**What strain along [1-100] under uniaxial stress brings ZrMnO3 (R-3) to the wanted uniaxial stress**

At which strain along [1-100] under uniaxial stress does the uniaxial stress of ZrMnO3 (R-3) reach 3.13 GPa, within 0.30 GPa? Calculations with rigid-ion Morse in LAMMPS answer this. The available settings are -1.6, -0.8, +0.8 and +1.6 %, and no other values can be run.

At −0.8 %, the first calculation gives −1.53 GPa.
The value so far is too low. Since more stretching needs more tensile stress, the next setting to try is +1.6 %, which gives 2.99 GPa.
This is within the tolerance of the target, so the search ends here.